# Picking a crystal from crystals of space group P4/nmm that contain nitrogen by its density

Goal: find which of 11 crystals of space group P4/nmm that contain nitrogen comes to a density of 7.436 g/cm³, within 0.300 g/cm³. I ran LDA in VASP, one candidate after another. The table below lists the mean atomic mass of each candidate, which was already known.

```
candidate,mean atomic mass (u)
TaAlN,74.0
TiTa2N,105.9
TiVN,37.6
TaCrN,82.3
ScHfN2,62.9
TiMo2N,63.4
LaNiBN,55.6
TaMoN,97.0
LiZnN,28.8
NbCr2WN2,68.1
TiTaN,80.9
```

The choice follows a trend seen earlier among crystals of space group P4/nmm that contain nitrogen, where a higher mean atomic mass mostly goes with a higher density.

I began with TiTaN and got 11.165 g/cm³. To bring the value down I chose LaNiBN, with a lower mean atomic mass (55.6 u). It gives 7.459 g/cm³. That matches the target of 7.436 g/cm³ within the tolerance, so this crystal is the one, found after two runs.